The question: at which biaxial strain in the (001) plane does the density of Cs2Pb2Br3Cl3 (P-4m2) reach 3.991 g/cm³, within 0.010 g/cm³? We answer it with PBE calculations in GPAW. The setting is limited to a fixed set. It can take 0, +1, +2 and +3 %, and nothing in between.

Starting at +1 % gives 4.134 g/cm³. So far the value is too high. Physics helps here: stretching a crystal usually lowers its density. The next run therefore uses +3 % and gives 3.997 g/cm³. That is close enough to 3.991 g/cm³. We stop here.